Among 10 crystals of space group P4/mmm that contain oxygen, we look for one whose minimum direct gap lies within 0.060 eV of 0.774 eV. The calculations use SIESTA 5.4.2 at the PBE level, one candidate at a time.

Earlier calculations give the following values of formation energy for the candidates.

\begin{tabular}{lr}
\hline
candidate & formation energy (eV/atom) \\
\hline
NaTaSO2 & -2.102 \\
Sr2SO & -2.384 \\
Ba3CdP2O & -1.312 \\
Ba2Hf3PbO9 & -3.181 \\
Mg2TiSnO6 & -2.058 \\
Sr3HfSn2O9 & -2.569 \\
Sr3HfTi2O9 & -3.299 \\
Ti2SiPbO6 & -2.201 \\
Mg2HfSnO6 & -2.040 \\
Mg2ZrSnO6 & -1.988 \\
\hline
\end{tabular}

In earlier results for crystals of space group P4/mmm that contain oxygen, crystals whose formation energy is higher mostly have a minimum direct gap that is smaller. This trend steers the search.

The search starts with NaTaSO2. Its minimum direct gap comes out at 1.326 eV.

The result lies above the target. We therefore move to a higher formation energy and try Mg2ZrSnO6 (-1.988 eV/atom), which gives 0.838 eV.

Too high. The next choice is Ba3CdP2O, whose formation energy of -1.312 eV/atom is higher, and it yields 0.701 eV.

After three runs, the workflow stops without finding a suitable crystal. The rule that guided the search, taken together with the values obtained, places the required formation energy between -1.988 eV/atom and -1.312 eV/atom. No untried candidate lies within that interval. The nearest value came from Mg2ZrSnO6, with 0.838 eV.